Searching crystals of space group Fm-3m for a chosen maximum zone-centre phonon frequency without LO shift

In this example, the question is which of 15 crystals of space group Fm-3m has a maximum zone-centre phonon frequency without LO shift of 144.81 cm⁻¹, within 20.00 cm⁻¹. We calculate the maximum zone-centre phonon frequency without LO shift for one candidate at a time, using CHGNet 0.3.0 in the chgnet package.

The table below collects the volume per atom for all candidates, known from earlier calculations.

```json
[
  {"candidate": "MgPb2TeO6", "volume per atom (Å³)": 13.161},
  {"candidate": "K2AuWF6", "volume per atom (Å³)": 23.035},
  {"candidate": "Cs2SiF6", "volume per atom (Å³)": 20.357},
  {"candidate": "La2TiCdO6", "volume per atom (Å³)": 13.666},
  {"candidate": "La2HfCoO6", "volume per atom (Å³)": 13.244},
  {"candidate": "Cs2NiAuF6", "volume per atom (Å³)": 16.989},
  {"candidate": "CaTi2GeO6", "volume per atom (Å³)": 11.648},
  {"candidate": "BaSrTi2O6", "volume per atom (Å³)": 12.703},
  {"candidate": "Ba2TaRuO6", "volume per atom (Å³)": 13.860},
  {"candidate": "Sr2VAlO6", "volume per atom (Å³)": 11.336},
  {"candidate": "CrWO6", "volume per atom (Å³)": 13.176},
  {"candidate": "Cs2AuPtF6", "volume per atom (Å³)": 19.722},
  {"candidate": "Sr2VGaO6", "volume per atom (Å³)": 11.840},
  {"candidate": "Ca3In", "volume per atom (Å³)": 32.349},
  {"candidate": "La2CoSnO6", "volume per atom (Å³)": 13.075}
]
```

Earlier results for crystals of space group Fm-3m show that those with a larger volume per atom mostly have a lower maximum zone-centre phonon frequency without LO shift. We can use this to guide the choice.

We begin with K2AuWF6. Its calculated maximum zone-centre phonon frequency without LO shift is 476.87 cm⁻¹. The value lies above the target. A crystal with a larger volume per atom is therefore next: Ca3In, whose volume per atom is 32.349 Å³. It gives 155.78 cm⁻¹. This is the crystal we were looking for, so the search is finished.